Search over pressure for a target volume per atom of ZnF2 (rutile)

Calculations with PBEsol, performed in Quantum ESPRESSO 7.5, were used to establish at which pressure the volume per atom of ZnF2 (rutile) came to 11.2 Å³ within a tolerance of 0.1 Å³. No settings other than 0, 4, 8 and 16 GPa could be used for the runs.

A first calculation was carried out at 16 GPa and gave 10.4 Å³. The current value was too low, and because pressure lowers the volume per atom, the search turned to the side this implied. At 4 GPa the result was 11.2 Å³. With 11.2 Å³ at 4 GPa, the target of 11.2 Å³ was met. In total, two runs were made.